Share of Bi replaced by Sb as a control on the lattice parameter a of LiInBi8Te14 (P2/m)

At which share of Bi replaced by Sb would the lattice parameter a of LiInBi8Te14 (P2/m) come to 7.500 Å, within 0.006 Å? We answered this with MACE-MPA-0+D3(BJ) runs in MACE. The search was limited to the settings for which runs were possible, namely 0, 12.5, 50 and 87.5 %.

At 50 %, the first result was 7.455 Å. Too low, with no direction known from one run: the next run was at 12.5 % and gave 7.483 Å. The previous step fell short, so 0 %, further along, came next. It gave 7.502 Å. That result lay close enough to the target of 7.500 Å, so no further runs were made. Between the runs, interpolation gave about 1.3 % for exactly 7.500 Å.